## Determination of the pressure that gave IrO2 (rutile) the wanted lattice parameter a

For IrO2 (rutile), the pressure was sought at which the lattice parameter a equalled 4.469 Å to within 0.001 Å. All runs used r2SCAN in the unnamed code. Only the settings 0, 1.5, 3 and 4.5 GPa were available for runs.

Run one was done at 0 GPa and gave 4.487 Å.

It was known that pressure usually shortens the lattice parameters. As the current value was too high, the search moved to 3 GPa, which gave 4.469 Å. That value lay within the tolerance, and the search was closed.